The question addressed here is which of 12 crystals of space group P4/nmm has a density of 6.75 g/cm³, within 0.30 g/cm³. The density is calculated with PBE in CP2K 2026.2 for one candidate at a time.

Already known for each candidate is the mean atomic mass, which the following table lists.

```
candidate  mean atomic mass (u)
HfSiS                        80
YClO                         47
YTiGe                        70
YCuAs2                       76
HfSiO                        74
TaNiGe                      104
HfSiSe                       95
LaAgBiSb                    144
TaPdGe                      120
ZrSiSe                       66
CdIBr                       106
BaAl2                        64
```

Among crystals of space group P4/nmm, a higher mean atomic mass has mostly gone together with a higher density in earlier results, which provides a guide for the search.

1. The first crystal calculated is HfSiS, which gives 7.94 g/cm³.
2. With the value too high, the next choice is ZrSiSe, which has a lower mean atomic mass of 66 u and gives 5.87 g/cm³.
3. Since this is too low, a crystal with a higher mean atomic mass is taken next: YCuAs2, with a mean atomic mass of 76 u, which gives 6.59 g/cm³.

This crystal thus meets the target of 6.75 g/cm³, which concludes the search.